Finding the share of S replaced by Se that gives LiGaS2 (I-42d) the wanted density

We look for the share of S replaced by Se that gives LiGaS2 (I-42d) a density of 4.2 g/cm³, within 0.1 g/cm³. Each run is an r2SCAN calculation in the unnamed code. The available settings are 0, 25, 50, 75 and 100 %. No other values can be used.

Run 1 is at 25 %. We get 3.3 g/cm³. Too low. With only one run, the direction is unknown. So we try 50 % next and get 3.6 g/cm³. A linear estimate from the last two runs gives about 100 %. The nearest setting available is 100 %. There we get 4.2 g/cm³. That meets the target of 4.2 g/cm³. No more runs are needed.